The task is to find the biaxial strain in the (11-20) plane at which ZnCdTeSe (P3m1) has a mean nearest-neighbour distance of 2.6090 Å, to within 0.0010 Å. Calculations with PBE, performed in VASP, provide the answer. Each run must use one of the following settings: 0, +0.75, +1.5 and +2.25 %.

The first run, at +0.75 %, gives 2.5931 Å. It is known that stretching a crystal usually moves its atoms apart. With the present value too low, the search therefore continues with +2.25 %, and the result is 2.6087 Å. This result lies within the tolerance of the target, and the search ends here.